Calculations with PBEsol in the unnamed code are used to determine the biaxial strain in the (0001) plane at which the Fermi velocity of LiAu2 (CdI2 type) equals 11.831 ×10⁵ m/s, within 0.020 ×10⁵ m/s. Runs can be performed at 0, +1.2, +2.4 and +3.6 %, and at no other setting.

The search starts at 0 %, with a result of 11.929 ×10⁵ m/s. The first run used the extreme setting at one end of the available range, and its value was already too high. Only settings on one side of it could therefore bring the value down, and the next run used +2.4 %, which gave 11.693 ×10⁵ m/s. A straight line through the last two runs reaches the target at about +1.0 %. The nearest available setting is +1.2 %, which gives 11.822 ×10⁵ m/s. The deviation from the target is within the tolerance. The search therefore ends.